We sought the crystal among 15 films that contain aluminium whose work function is 4.410 eV, within 0.030 eV. The work function was calculated for one candidate at a time with PBEsol in VASP. The following table reports, for each candidate, the mean nearest-neighbour distance obtained in earlier calculations.

```json
[
  {"candidate": "MgAl2AgAu2(10-10)", "crystal structure": "P-3m1", "film": "11.6 Å", "mean nearest-neighbour distance (Å)": 2.634},
  {"candidate": "AlCu4(10-11)", "crystal structure": "R-3m", "film": "9.0 Å", "mean nearest-neighbour distance (Å)": 2.461},
  {"candidate": "Al12W(001)", "crystal structure": "Im-3", "film": "7.5 Å", "mean nearest-neighbour distance (Å)": 2.674},
  {"candidate": "Al4Co3(110)", "crystal structure": "C2/m", "film": "10.9 Å", "mean nearest-neighbour distance (Å)": 2.323},
  {"candidate": "Al4Ni(110)", "crystal structure": "I4/m", "film": "13.0 Å", "mean nearest-neighbour distance (Å)": 2.492},
  {"candidate": "Ti2AlMo(110)", "crystal structure": "Heusler", "film": "8.9 Å", "mean nearest-neighbour distance (Å)": 2.644},
  {"candidate": "Al5Cu(100)", "crystal structure": "Cmmm", "film": "3.9 Å", "mean nearest-neighbour distance (Å)": 2.594},
  {"candidate": "AlNiRu(001)", "crystal structure": "Cmcm", "film": "5.7 Å", "mean nearest-neighbour distance (Å)": 2.498},
  {"candidate": "Al4Ag3(11-20)", "crystal structure": "R3m", "film": "5.8 Å", "mean nearest-neighbour distance (Å)": 2.604},
  {"candidate": "HfAlNi(10-10)", "crystal structure": "P-62m", "film": "17.7 Å", "mean nearest-neighbour distance (Å)": 2.521},
  {"candidate": "Al4Ag(100)", "crystal structure": "C2/m", "film": "8.2 Å", "mean nearest-neighbour distance (Å)": 2.734},
  {"candidate": "Ti2Al3Ru(010)", "crystal structure": "–", "film": "12 Å, Ru at the surface", "mean nearest-neighbour distance (Å)": 2.684},
  {"candidate": "AlNi(10-10)", "crystal structure": "R-3m", "film": "3.9 Å", "mean nearest-neighbour distance (Å)": 2.376},
  {"candidate": "LuYMgAl(110)", "crystal structure": "F-43m", "film": "5.1 Å", "mean nearest-neighbour distance (Å)": 3.022},
  {"candidate": "Al3Ag(111)", "crystal structure": "Cu3Au type", "film": "7.0 Å", "mean nearest-neighbour distance (Å)": 2.845}
]
```

For films that contain aluminium, earlier results indicate that the work function is mostly smaller where the mean nearest-neighbour distance is larger. The choice of candidates follows this trend.

We started with AlNiRu(001), which gave 4.662 eV.

Since the value was above the target, we chose a crystal with a larger mean nearest-neighbour distance. The choice was Al12W(001), at 2.674 Å, which gave 4.105 eV.

Drawing a straight line through the last two results gives a mean nearest-neighbour distance of about 2.578 Å for the target. We chose Al5Cu(100), at 2.594 Å, and obtained 4.429 eV.

The search ended with Al5Cu(100), which gave 4.429 eV and met the target of 4.410 eV.